Which of 11 crystals that contain magnesium has a minimum direct gap of 1.4 eV, within 0.1 eV? The minimum direct gap is calculated for one candidate at a time with PBEsol in CP2K. The crystal structures had been relaxed with r2SCAN before these calculations. The mean atomic mass is available for all candidates before the search. The list follows.

```json
[
  {"candidate": "YMg2TaO6 (P4/mmm)", "mean atomic mass (u)": 41},
  {"candidate": "Mg2SiGeO6 (Cc)", "mean atomic mass (u)": 25},
  {"candidate": "MgZn2Te3 (Cmc2_1)", "mean atomic mass (u)": 90},
  {"candidate": "MgCdSiGeO6 (R3)", "mean atomic mass (u)": 33},
  {"candidate": "MgZn3Cd2O6 (Cm)", "mean atomic mass (u)": 45},
  {"candidate": "LaMgAlO4 (I4mm)", "mean atomic mass (u)": 36},
  {"candidate": "K2MgC2O6 (R-3m)", "mean atomic mass (u)": 20},
  {"candidate": "Mg3HgS4 (P3m1)", "mean atomic mass (u)": 50},
  {"candidate": "Sr2MgWO6 (I4/m)", "mean atomic mass (u)": 48},
  {"candidate": "MgPb2TeO6 (Fm-3m)", "mean atomic mass (u)": 66},
  {"candidate": "LaMgScO4 (Aem2)", "mean atomic mass (u)": 39}
]
```

Earlier results for crystals that contain magnesium show that a higher mean atomic mass mostly goes with a smaller minimum direct gap. This guides the choice of candidates.

1. Starting with Sr2MgWO6 gives 3.1 eV.
2. The result is above the target. The next candidate should have a higher mean atomic mass. MgZn2Te3, at 90 u, gives 1.3 eV.

The search ends with this crystal, after two runs. Its result is within the tolerance.